The question is which pressure brings the volume per atom of HfVCu2O4 (P4/mmm) to 10.335 Å³, within 0.030 Å³. It is answered with SevenNet-l3i5 in SevenNet. Values are available at 0, 4, 8 and 16 GPa. Other settings have no entries.

First run: at 0 GPa, 10.552 Å³.

Because pressure lowers the volume per atom, a value that is too high calls for a move to 4 GPa. The run with 4 GPa gives 10.355 Å³.

This is close enough to 10.335 Å³. The search is complete.